To find the biaxial strain in its plane at which Bi2Sb4Te6Se3 (single layer) has a minimum direct gap of 0.53 eV (within 0.02 eV), calculations were run with PBE using VASP. Within this data set, results can only be looked up at 0, +1, +2 and +4 %.

A first run is made at 0 %. It gives 0.95 eV. The first run used a setting at one end of the available range, and its value came out too high. Only settings on one side of it remain, so the next run uses +2 %. It gives 0.72 eV.

Drawing a straight line through the last two results puts the target near +3.7 %. The closest setting that can be used is +4 %, and it gives 0.52 eV. Since this falls within the tolerance, the search is complete.